# K2Te (antifluorite): the shear strain ε_xy required for a specified shortest interatomic distance

To locate the shear strain ε_xy giving a shortest interatomic distance of 3.480 Å (within 0.001 Å) for K2Te (antifluorite), a series of PBEsol calculations was run in the unnamed plane-wave code. The grid of settings comprised 0, +0.29, +0.57, +0.86, +1.14, +1.43, +1.71 and +2 % only.

The initial setting was +0.86 %, giving 3.492 Å. A second run was needed to determine the direction, because the value was too high. At 0 % it gave 3.503 Å.

The straight line through the previous two runs crossed the target at about +1.80 %. At +1.71 %, the setting nearest to this, the value was 3.480 Å. This agreed with the target of 3.480 Å within the tolerance, and no more runs were needed after three runs.